# Worked exercise: screening crystals of space group Cm that contain silicon for a given Debye temperature

The target was a Debye temperature of 433.47 K, with a tolerance of 20.00 K, and the candidates were 11 crystals of space group Cm that contain silicon. Each run used PET-OMat-S in UPET 0.3.1 and covered a single candidate. The table below lists the volume per atom of each candidate, taken from earlier calculations.

```
candidate	volume per atom (Å³)
NbVW2Si5	14.20
Si4PbC5	11.79
TaNbW2Si5	15.04
Si4Ge5Sn	23.38
Hf6CoNi3Si6	15.24
TiTaSiGe	16.15
Li4SiGeTe6	30.83
BaSrCd4Si4	23.98
Mo3Si5Ge	13.85
WSiGe	14.54
NiPt6IrSi8	14.82
```

Earlier data on crystals of space group Cm that contain silicon showed a larger volume per atom mostly paired with a lower Debye temperature. The next candidate was chosen with this in mind.

We began with Li4SiGeTe6 and obtained 172.57 K.

The value lay below the target, so the search moved to a smaller volume per atom. For Si4Ge5Sn, with 23.38 Å³, the calculation gave 373.67 K.

Since the value was below the target, the search moved to a smaller volume per atom with Hf6CoNi3Si6, at 15.24 Å³, which gave 388.42 K.

The last value fell short of the target, so NbVW2Si5, with its smaller volume per atom of 14.20 Å³, was calculated next, giving 490.94 K.

The last value exceeded the target, so TaNbW2Si5, with its larger volume per atom of 15.04 Å³, was calculated next, giving 459.16 K.

The search was closed after five runs. Based on what had been computed and on the rule that steered the choice of candidates, a volume per atom between 15.04 Å³ and 15.24 Å³ was expected for the wanted crystal. No untried candidate fell between those bounds. The result nearest to the goal was 459.16 K, obtained for TaNbW2Si5.